For MgB2 (P6/mmm), the pressure is sought at which the lattice parameter c equals 3.455 Å to within 0.009 Å. The runs are done with PBEsol in the unnamed plane-wave code. Runs are available only at 0, 5, 10 and 20 GPa.

Starting at 20 GPa gives a value of 3.322 Å. It is known that pressure usually shortens the lattice parameters. The value so far being too low, 10 GPa was chosen next and gave 3.407 Å. By a straight line through the two latest values, the target lies at about 4.4 GPa. At 5 GPa, the nearest setting, the result is 3.455 Å. This meets the target of 3.455 Å within the tolerance, and the search stops after three runs.